Which of 15 crystals of space group Amm2 that contain tellurium has a volume per atom of 29.528 Å³, within 0.400 Å³? The volume per atom is calculated with PBEsol in VASP 6.6.1, one candidate at a time. The mean atomic mass of each candidate is already known:

| candidate | mean atomic mass (u) |
|---|---|
| Hg8Te6SeS | 155 |
| CdSn2Pb3Te3Se3 | 133 |
| Hg4Te2SeS | 146 |
| Mg7ZnTe2Se6 | 60 |
| Zn3CdTe4 | 102 |
| Na2NbAg4BiTe8 | 113 |
| Mg2Pb4TeSe4S | 113 |
| Zn4Te2SeS | 78 |
| Pb5TeSe2S2 | 139 |
| CdPb3Te3Se | 149 |
| Ag2Bi2TeSCl4 | 94 |
| Zn3CdTe2S2 | 78 |
| Zn4TeSe3 | 78 |
| Pb10TeSe5S4 | 136 |
| Sc5ZrGaTe2 | 71 |

Earlier results for crystals of space group Amm2 that contain tellurium show that those with a higher mean atomic mass mostly have a larger volume per atom. This guides the choice of candidates. The first candidate is Na2NbAg4BiTe8, with a volume per atom of 33.957 Å³. Too high, so next comes a crystal with a lower mean atomic mass: Sc5ZrGaTe2, at 71 u. It gives 21.687 Å³. The result is below the target. We move to a higher mean atomic mass and take Zn3CdTe4 (102 u), which gives 29.496 Å³. It meets the target 29.528 Å³, and the search ends with this crystal.